The question is at which biaxial strain in the (0001) plane the density of NiAgAsCl (R3m) reaches 6.448 g/cm³, to within 0.010 g/cm³. Calculations with SIESTA 5.4.2 at the vdW-DF-cx level are used to answer it. Calculations are, however, available only at -1.5, -0.75, 0, +0.75 and +1.5 %, so the answer must be drawn from these settings alone.

At 0 %, the calculation yields 6.478 g/cm³. +0.75 % is the setting taken next. The reasoning is straightforward: the value is at present too high, and stretching a crystal usually lowers its density. At +0.75 % the calculation gives 6.415 g/cm³. No setting meets the requirement. The target of 6.448 g/cm³ lies between the results for 0 % and +0.75 %, which are neighbouring settings, but neither result is within the tolerance. The closer of the two is 0 %, with 6.478 g/cm³. Linear interpolation between them reaches the target at about +0.36 %.